This search asks which of 8 crystals that contain magnesium reaches an effective electron mass of 0.33 mₑ, within 0.01 mₑ. We use PBEsol in GPAW 26.7.0 and calculate one candidate at a time. For each candidate, the band gap is known from previous calculations. These values are collected here.

| candidate | band gap (eV) |
|---|---|
| NaMgCuTe2 (P-4m2) | 1.0 |
| Mg3Pb3Se2S4 (Cm) | 0.8 |
| Mg2SiO4 (I-42d) | 4.6 |
| MgSn2Br6 (P-31m) | 1.6 |
| MgZn4CdSe6 (C2) | 1.2 |
| MgCd5Se3S3 (Pm) | 0.9 |
| MgZnHgTe3 (Imm2) | 0.7 |
| Mg3CdHgSe4S (Pm) | 0.7 |

Earlier results for crystals that contain magnesium show that those with a larger band gap mostly have a larger effective electron mass. We used this to guide our choice of candidates.

The first candidate is MgCd5Se3S3, and its effective electron mass comes out as 0.11 mₑ.

That is too low. The next candidate should have a larger band gap, so we choose Mg2SiO4, with 4.6 eV, and obtain 0.40 mₑ.

We need to bring the value down, so the next crystal should have a smaller band gap. We pick MgSn2Br6 (1.6 eV) and get 0.33 mₑ.

That matches the target of 0.33 mₑ, and so this crystal is the one sought. The search took three runs in total.